Which of 8 crystals of space group C2 has an effective hole mass of 3.371 mₑ, within 0.060 mₑ? To answer this, we run PBEsol calculations in CP2K, one candidate at a time. Before these calculations, we relax the crystal structures with r2SCAN.

Each candidate's minimum direct gap is known from earlier calculations. The values are as follows.

```
candidate    minimum direct gap (eV)
Y3Sc3Ta2O14                     3.73
Y3Ta2Al3O14                     3.59
La3Y3Ta2O14                     3.87
Y2TaNbO8                        3.89
SnC3O8                          2.99
LaYTa2O8                        4.14
WSnO5                           2.39
Lu3Y3Ta2O14                     3.64
```

For crystals of space group C2, earlier results link a larger minimum direct gap to a smaller effective hole mass in most cases, and this guides the choice. For the first candidate, La3Y3Ta2O14, we obtain 1.955 mₑ. To raise the result, we look for a crystal with a smaller minimum direct gap. SnC3O8, at 2.99 eV, gives 3.378 mₑ. That is close enough to 3.371 mₑ, and the search ends with this crystal.